For SiGe (zinc blende), we look for the thickness of a hydrogen-capped film with (110) faces that gives a band gap of 0.89 eV within 0.05 eV. The band gap is calculated with LDA, using GPAW 26.7.0. Before these calculations, the structures had been relaxed with r2SCAN, which is a different method. Only the following settings can be used in a run: 4, 9.9, 15.9 and 21.8 Å.

Starting at 21.8 Å, the calculation gives 0.76 eV. The result of the first run, made at the edge of the range of settings, was below the target. This leaves settings on one side only. Of these, 9.9 Å is run next, with the result 1.08 eV.

The results at 9.9 Å and 21.8 Å enclose the target. A run at 15.9 Å, between them, gives 0.88 eV. The value is close enough to the target of 0.89 eV, so no further run is needed.